The task is to find the share of Cs replaced by Rb that brings the band gap of Cs2AgBiF6 (Fm-3m) to 4.03 eV, within 0.01 eV. Each run is a calculation with HSE06@PBE in GPAW 26.7.0. The geometries used here come from an earlier relaxation with r2SCAN. Runs are possible only at the settings 0, 25, 50, 75 and 100 %.

Start with a run at 0 %. This gives 4.31 eV.

The first setting lies at the end of the range. Its value is too high. So the search continues on the one side that is left, with 50 %. This gives 4.18 eV.

The value moved toward the target without reaching it. So we go further, to 75 %. The result is 4.13 eV.

We keep going in the same direction, to 100 %. The value there is 4.03 eV.

This is within the tolerance. The search ends here.